### Screening films that contain boron for a desired electron affinity

The aim is to identify which of 11 films that contain boron has an electron affinity of 3.341 eV, to within 0.050 eV. The electron affinity is calculated with PBEsol in VASP 6.6.1, one candidate at a time.

The following table lists the band gap of the candidates, taken from earlier calculations.

| candidate | crystal structure | film | band gap (eV) |
|---|---|---|---|
| BSb(110) | zinc blende | 3.7 Å | 0.66 |
| Al2BAsP2(100) | Imm2 | 5.5 Å | 0.18 |
| NaBS2(010) | P2_1/c | 8.2 Å | 2.14 |
| Al2BAs2P(010) | – | 11 Å, P at the surface | 0.57 |
| Al2InBP4(11-20) | P3m1 | 3.8 Å | 1.27 |
| AlBPN(11-20) | P3m1 | 7.9 Å | 1.69 |
| AlBP2(11-20) | P3m1 | 10.5 Å | 0.65 |
| Al3Ga2B5N10(11-20) | – | 7 Å, Ga at the surface | 1.97 |
| In2BSb3(100) | Imm2 | 8.4 Å | 0.17 |
| InBP2(11-20) | P3m1 | 3.6 Å | 0.83 |
| AlB2N3(11-20) | P3m1 | 6.9 Å | 1.89 |

The choice of candidates draws on earlier results for films that contain boron, which indicate that a larger band gap mostly goes together with a smaller electron affinity.

As the first candidate, Al2BAs2P(010) is calculated, yielding an electron affinity of 4.107 eV. To lower the result, a candidate with a larger band gap is selected, namely AlBPN(11-20) (1.69 eV). It yields 3.520 eV. A straight line through the last two results places the target at a band gap of about 2.03 eV. Of the remaining candidates, Al3Ga2B5N10(11-20) comes nearest, with 1.97 eV, and it gives 3.236 eV. Linear estimation from the two latest results indicates a band gap of about 1.87 eV. Of those remaining, AlB2N3(11-20) (1.89 eV) is the nearest, and it gives 3.255 eV. None of the untried candidates has a band gap between 1.69 eV and 1.89 eV, which is the range that the results and the guiding rule indicate for the wanted crystal. The search is therefore closed without a result. The nearest value obtained was 3.255 eV, for AlB2N3(11-20).